The exercise asked which of 14 crystals that contain cobalt had a density of 8.9 g/cm³, within 0.2 g/cm³. The density was calculated with PBEsol in VASP 6.6.1, one candidate at a time. Before any runs were made, the mean atomic mass of every candidate was available, and the table listed it.

| candidate | structure | mean atomic mass (u) |
|---|---|---|
| Ti4Co3IrSb4 | P-43m | 87.3 |
| Mn3Ga2Co6Si | I4/mmm | 57.2 |
| HfCoNiSi2 | P4_2/mmc | 70.5 |
| CrCoSb4 | P2/m | 99.7 |
| CoNi2AuSi4 | Pm | 60.7 |
| CoCu5 | P-3m1 | 62.8 |
| In2CoAu4Sn | Pmm2 | 149.4 |
| CoAu | R-3m | 128.0 |
| CoNiPd2 | Pmm2 | 82.6 |
| Nb3Co7W3 | R3m | 95.6 |
| Mn2Co3Au3 | P-4m2 | 109.7 |
| FeCoNi | I4mm | 57.8 |
| Ti3Co3SiGe2 | P-6 | 54.9 |
| CoRu2 | P-3m1 | 87.0 |

Earlier data on crystals that contain cobalt showed a higher mean atomic mass mostly paired with a higher density. The next candidate was chosen with this in mind.

We began with CoNiPd2 and obtained 10.8 g/cm³.

The last value exceeded the target, so CoNi2AuSi4, with its lower mean atomic mass of 60.7 u, was calculated next, giving 7.9 g/cm³.

The linear estimate from the last two runs was a mean atomic mass of about 68.3 u. Among the crystals left, HfCoNiSi2, at 70.5 u, was nearest, and its calculation gave 8.9 g/cm³.

This crystal met the target within the tolerance, and the search ended after three runs.